The question is at which strain along [11-20] under uniaxial stress the minimum direct gap of Al2GaInO6 (R3) reaches 4.820 eV, within 0.001 eV. I answer it with HSE06@PBE calculations in GPAW. Before these calculations, PBEsol serves to relax the crystal structures. I can run the calculations at -3, -1.5, 0, +1.5 and +3 % and at no other settings.

My first run is at −3 %. It gives 4.823 eV. The first run was made at an extreme of the available settings, and the value obtained was too high. Only the settings on one side therefore remain, and 0 % is taken next. It gives 4.798 eV. Since the runs at −3 % and 0 % bracket the target, I run −1.5 % in between and get 4.820 eV. This meets the target 4.820 eV within the tolerance, so no further runs are needed.